We're looking through 10 crystals that contain ruthenium for a density of 7.8 g/cm³, with a tolerance of 0.3 g/cm³. The density of each candidate is calculated with HSE06 in the unnamed plane-wave code as we go. For every candidate, we already know the mean atomic mass, listed here:

```
candidate,structure,mean atomic mass (u)
IrRuO4,I4_1md,60
AlRu3Mo2,P4/mmm,87
BaCaGaRuO6,F-43m,44
IrRu,C2/m,147
VRuGe,P-6m2,75
Ru2SiGe,P2_1,76
Ta2AlRu3,P4/mmm,115
SrRuO3,cubic perovskite,47
MnGaRu2,Heusler,82
In3Ru2Pb,Fmmm,126
```

Here is what guides the choice: among crystals that contain ruthenium, a higher mean atomic mass mostly goes with a higher density, going by earlier results.

The search opens with IrRuO4, with a density of 9.6 g/cm³. That is too high, so a crystal with a lower mean atomic mass comes next: BaCaGaRuO6, with a mean atomic mass of 44 u. It gives 6.2 g/cm³. From a straight line through the last two results, we'd want a mean atomic mass around 52 u. That points to SrRuO3 (47 u), with a result of 6.5 g/cm³. So this is where the search ends up after three runs. From the results so far and the rule we used to steer it, the crystal we want should have a mean atomic mass between 47 u and 60 u, with 7.8 g/cm³ as the goal. None of the candidates we haven't tried yet falls inside that range. The closest result was for SrRuO3, at 6.5 g/cm³.